## Tuning the volume per atom of Hf4Ti3N7 (R-3m) by strain along [0001] under uniaxial stress

For Hf4Ti3N7 (R-3m), the strain along [0001] under uniaxial stress is adjusted until the volume per atom comes to 10.88 Å³, within 0.01 Å³. The volume per atom is calculated with MACE-MPA-0 in MACE. Runs are available only at 0, +1.5, +3 and +4.5 %.

Starting at 0 %, the calculation gives 10.81 Å³.

So far the result is too low. Because stretching a crystal usually gives it more volume, the search moved to +3 %. That run gave 10.95 Å³.

The last two runs, joined by a straight line, point to about +1.5 %. The next run is at +1.5 %, the nearest setting. It gives 10.88 Å³.

This value lies close enough to the target of 10.88 Å³. The search is complete.

Each run described above appears in the table below. The order is the order of computation.

| strain (%) | volume per atom (Å³) |
|---|---|
| 0 | 10.81 |
| 3 | 10.95 |
| 1.5 | 10.88 |